# Films with (001) faces: picking one by its electron affinity

Out of 11 films with (001) faces, we look for one with an electron affinity of 4.431 eV, within 0.200 eV, and compute the electron affinity one candidate at a time with r2SCAN in VASP. The structures we start from come out of an earlier relaxation with PBEsol, not with the method used here. Earlier calculations tell us the band gap of all the candidates. Let us write them down.

| candidate | crystal structure | film | band gap (eV) |
|---|---|---|---|
| ScN(001) | rock salt | 6.7 Å | 0.501 |
| OsSe2(001) | Pa-3 | 5.9 Å | 0.341 |
| CaS(001) | rock salt | 8.5 Å | 2.929 |
| Mg2ZnO3(001) | I4/mmm | 19.0 Å | 2.825 |
| CsI(001) | rock salt | 11.4 Å | 4.626 |
| TiO2(001) | P2_1/c | 9.9 Å | 3.177 |
| SiGe2Cl(001) | – | 10 Å, H-capped, Cl at the surface | 1.037 |
| NaBr(001) | rock salt | 8.9 Å | 5.133 |
| CsBr(001) | rock salt | 10.8 Å | 4.988 |
| PbS(001) | rock salt | 8.9 Å | 1.176 |
| Sc2InN3(001) | – | 10 Å, Sc at the surface | 0.960 |

We lean on a trend from earlier results. In films with (001) faces, the ones with a larger band gap mostly show a smaller electron affinity, and that tells us where to look. We begin with Mg2ZnO3(001) and get 1.810 eV. Too low. We move to a smaller band gap and take OsSe2(001), whose band gap is 0.341 eV. It gives 4.570 eV. This crystal fits 4.431 eV, and the search ends here after two runs.